Which of 14 crystals that contain silicon has a formation energy of −0.5008 eV/atom, within 0.0600 eV/atom? I calculate the formation energy candidate by candidate with PBEsol in VASP 6.6.1.

The table below lists the volume per atom of each candidate, taken from earlier calculations.

| candidate | structure | volume per atom (Å³) |
|---|---|---|
| Ni8Si5Ge3 | Cm | 12.308 |
| Si7SnC4 | Cm | 13.540 |
| Zr2Si3Ge3C2 | R3m | 17.540 |
| NbWSi2 | R-3m | 15.998 |
| Si6SnPb | R3m | 23.589 |
| Co3NiSi4 | R3 | 10.662 |
| ScNbSi4 | I4/mmm | 17.098 |
| TiSi | P6_3/mmc | 20.040 |
| Si9Pb | Imm2 | 21.518 |
| HfTiTaSi6 | P2 | 14.634 |
| TiSiN2O | Cm | 13.012 |
| TiSiC2 | Cm | 11.605 |
| CoIrSiGe | Pmn2_1 | 13.421 |
| HfSi2N4 | I-42d | 10.291 |

Among crystals that contain silicon, a larger volume per atom has mostly gone with a higher formation energy in earlier results. I let this guide my choice.

I start with TiSiN2O. Its formation energy comes out as −1.8125 eV/atom. With the result below the target, I go to a larger volume per atom and calculate Si9Pb (21.518 Å³). It gives 0.1214 eV/atom. Drawing a straight line through the last two results gives a volume per atom of about 18.781 Å³ for the target. Of those left, Zr2Si3Ge3C2 is closest, at 17.540 Å³. The result is 0.1973 eV/atom. With Zr2Si3Ge3C2, the value moved away from the target. This shows that the volume per atom is not the only thing that counts. I continue. Since the result exceeds the target, I choose CoIrSiGe, with a smaller volume per atom of 13.421 Å³. It yields −0.4736 eV/atom. That matches the target of −0.5008 eV/atom within the tolerance, and I stop after four runs.